# Screening of crystals that contain tin for a given band gap

The aim was to find which of 14 crystals that contain tin has a band gap of 2.19 eV, within 0.10 eV. Candidates were calculated one after another using optB88-vdW in CP2K 2026.2. Before these calculations, the structures were relaxed with r2SCAN, which is a different method. The mean atomic mass of each candidate is already known and is listed below.

| candidate | structure | mean atomic mass (u) |
|---|---|---|
| Ba2TiSnO6 | P4/mmm | 53.72 |
| HfSnO4 | P-42_1m | 60.20 |
| GeSnO4 | P-42_1m | 42.56 |
| Si2Ge3Sn | P3m1 | 65.46 |
| Nb6AlSnC2 | Fm-3m | 72.72 |
| CaCu2Sn2 | C2/m | 80.92 |
| HfSn3O8 | I-42m | 55.22 |
| TaSn2 | I4/mcm | 139.46 |
| CaCuAuSn2 | P2/m | 107.60 |
| HfSnS4 | Imma | 70.91 |
| SnSiO4 | P-42_1m | 35.13 |
| Si4GeSnN8 | Pm | 29.70 |
| Si3Ge4Sn | P-4m2 | 61.69 |
| SnPb4Te5 | R-3m | 158.55 |

In earlier results for crystals that contain tin, crystals whose mean atomic mass is higher mostly have a smaller band gap. We rely on this trend when selecting candidates. We started with TaSn2, which gave 0.00 eV. To raise the result, the next candidate needed a lower mean atomic mass. HfSnS4, with 70.91 u, gave 0.37 eV. With the result below the target, we turned to SnSiO4, whose mean atomic mass of 35.13 u is lower. It yielded 2.25 eV. It is therefore the crystal that was looked for. The search required three runs.